## On the pressure required for a given lattice parameter a of GaIn2As2N (P3m1)

Which pressure brings the lattice parameter a of GaIn2As2N (P3m1) to 3.844 Å, within 0.006 Å? Calculations with PET-OMAD-S in UPET 0.3.1 can answer this. Please keep in mind that only 0, 1.5, 3, 4.5 and 6 GPa can be computed. Intermediate settings are not accessible.

At 6 GPa, the calculation gives 3.800 Å. At this point the result is too low. It is known that pressure usually shortens the lattice parameters, so the search moves to 4.5 GPa. This gives 3.830 Å. The direction was correct but the step too short, so I went on to 3 GPa, which gave 3.862 Å. The search ends without a suitable setting. The target of 3.844 Å lies between the results for 3 GPa and 4.5 GPa, which are neighbouring settings, but neither result falls within the tolerance. The closer of the two is 4.5 GPa, with 3.830 Å. A linear interpolation between the two results reaches the target at roughly 3.8 GPa.